The question considered here is which of 11 crystals that contain bismuth reaches a net spin moment per atom of 0.49 μB to within 0.04 μB. Calculations in SIESTA with PBE address it, candidate by candidate.

The volume per atom of each candidate is known from earlier calculations and is listed in the following table.

<table>
<tr><th>candidate</th><th>volume per atom (Å³)</th></tr>
<tr><td>SrCaCr2Bi4 (P4mm)</td><td>29.722</td></tr>
<tr><td>Fe3Bi3S8 (R-3m)</td><td>23.277</td></tr>
<tr><td>CaFeCoBi2 (I-4m2)</td><td>23.219</td></tr>
<tr><td>LaFeBi2O6 (R3)</td><td>15.499</td></tr>
<tr><td>SrCaFe2Bi4 (P4mm)</td><td>27.883</td></tr>
<tr><td>SrCaMn2Bi4 (P4mm)</td><td>29.277</td></tr>
<tr><td>BiFeO3 (R3c)</td><td>12.480</td></tr>
<tr><td>Sc2TiBiO6 (R3)</td><td>12.780</td></tr>
<tr><td>AlRuBi2O6 (P4/mmm)</td><td>11.890</td></tr>
<tr><td>TiFe2BiO6 (R3)</td><td>11.869</td></tr>
<tr><td>Mg2VBiN4 (I-4m2)</td><td>11.772</td></tr>
</table>

For crystals that contain bismuth, previous results suggest that the volume per atom and the net spin moment per atom tend to rise together: those with a larger volume per atom mostly have a larger net spin moment per atom. This serves as a guide in the present search.

1. The first candidate is Fe3Bi3S8, with a net spin moment per atom of 0.92 μB.
2. Since the result exceeds the target, the next candidate is chosen with a smaller volume per atom. This is LaFeBi2O6, with a volume per atom of 15.499 Å³, and its calculation yields 0.50 μB.

This crystal is therefore the one that was sought, and the search ends after two runs.